Finding the biaxial strain in the (100) plane that gives HfTaPd2Si4 (Pm) the wanted volume per atom

For HfTaPd2Si4 (Pm) we search for the biaxial strain in the (100) plane that gives a volume per atom of 15.905 Å³ within 0.030 Å³. Each run is a PBE calculation in VASP 6.6.1. The setup allows runs at -1, 0, +1 and +2 % and at nothing in between.

We start at +2 % and get 16.423 Å³.

Our last value was too high, and since stretching a crystal usually gives it more volume, we know where to look next. The run at 0 % gives 16.079 Å³.

Drawing a straight line through the last two points puts the target near −1.0 %. So we go to −1 %, which gives 15.904 Å³.

The result lies within the tolerance, and we stop the search at this point.